**Thickness of a film with (010) faces as a control on the mean nearest-neighbour distance of FeB4 (Pnnm)**

This section traces a search for the thickness of a film with (010) faces at which the mean nearest-neighbour distance of FeB4 (Pnnm) equals 1.7420 Å, within 0.0004 Å, based on PBEsol calculations performed in GPAW 26.7.0. It should be kept in mind that the calculations were restricted to 5.3, 7.9, 10.5 and 13.2 Å.

The first run, at 13.2 Å, gives 1.7448 Å. With the extreme setting already giving too high a value, the search can only proceed in one direction. The next run therefore uses 10.5 Å, and the value it gives is 1.7420 Å. That result is close enough to the target, so no further runs are needed. In total the search took two runs.